For NaLiC2 (Imm2), the biaxial strain in the (010) plane is sought at which the volume per atom comes to 15.662 Å³ within 0.050 Å³. The runs use PBE in VASP. Calculations are available only at the following settings: 0, +1, +2 and +3 %.

A first run is made at 0 %. It gives 15.520 Å³.

Because stretching a crystal usually gives it more volume and the value so far is too low, +2 % is the setting to try next. It gives 16.011 Å³.

A straight line through the two latest runs gives about +0.6 %. Rounded to the nearest setting, +1 %, the run yields 15.761 Å³.

Neither 0 % nor +1 % gives a result within the tolerance, although the target of 15.662 Å³ lies between their results and no setting exists between them. The closer of the two is +1 %, with 15.761 Å³. Linear interpolation puts the target near +0.6 %.